We wanted to find the strain along [110] under uniaxial stress at which GaAs (zinc blende) had a density of 5.209 g/cm³, give or take 0.006 g/cm³. For that we ran LDA in SIESTA. Only the settings 0, +1.5, +3 and +4.5 % are admissible for the calculations.

At 0 %, the starting point, the calculation gave 5.332 g/cm³. At this point the value was too high. We knew that stretching a crystal usually lowers its density, so we moved to +3 %, which gave 5.250 g/cm³.

Going by a straight line through the two latest results, the target sat at roughly +4.5 %. The closest setting on offer was +4.5 %, which came out at 5.212 g/cm³. This result was close enough to the target of 5.209 g/cm³, and the search ended after three runs.

To keep track, we put all of those runs into one table, in the order we ran them.

| strain (%) | density (g/cm³) |
|---|---|
| 0 | 5.332 |
| 3 | 5.250 |
| 4.5 | 5.212 |